### Density of Ni3Pd (Fm-3m) against pressure, aiming for a target value

For Ni3Pd (Fm-3m), at which pressure does the density come to 10.136 g/cm³ within 0.020 g/cm³? This is settled by MEAM calculations in LAMMPS. Worth bearing in mind that runs are limited to 0, 2, 4 and 8 GPa.

A first calculation at 2 GPa comes out at 9.829 g/cm³. Current result too low. Physically, pressure raises the density. That points towards 4 GPa, which returns 9.931 g/cm³. By a linear estimate the target sits at about 8.0 GPa, so the next run is at the nearest available setting, 8 GPa. Result: 10.124 g/cm³. This meets the target of 10.136 g/cm³ to within the tolerance, and the search ends.